Finding the biaxial strain in the (110) plane that gives V2CN (P4/mmm) a wanted volume per atom

I ask at which biaxial strain in the (110) plane the volume per atom of V2CN (P4/mmm) reaches 8.361 Å³, within 0.020 Å³, and answer it with GFN1-xTB calculations in tblite. For this question I am restricted to runs at -2.4, -1.6, -0.8 and 0 %.

A first calculation at 0 % yields 8.512 Å³.
I next try −1.6 %, because the current value is too high and stretching a crystal usually gives it more volume. The run gives 8.327 Å³.
Since −1.6 % and 0 % bracket the target, I try −0.8 %, which lies between them, and get 8.418 Å³.
Since the settings −1.6 % and −0.8 % are adjacent and bracket 8.361 Å³ without either coming within the tolerance, no setting satisfies the target. I take −1.6 %, with 8.327 Å³, as the closest result. Linear interpolation between the two suggests about −1.30 %.

The following table collects the runs I have described, kept in the order I ran them.

| strain (%) | volume per atom (Å³) |
|---|---|
| 0 | 8.512 |
| −1.6 | 8.327 |
| −0.8 | 8.418 |